Adjusting share of Cl replaced by Br to reach a chosen density in Cs2SnCl6 (Fm-3m)

Goal: a density of 3.87 g/cm³ (tolerance 0.04 g/cm³) for Cs2SnCl6 (Fm-3m), by adjusting the share of Cl replaced by Br. Method: optB88-vdW in CP2K. I can only run calculations at the following settings: 0, 33.3, 66.7, 83.3 and 100 %.

The first run, at 66.7 %, gave 4.17 g/cm³.

With the value too high and only one run done, I chose 33.3 % as a probe. It gave 3.89 g/cm³.

The result lies within the tolerance of the target, so no further runs are needed.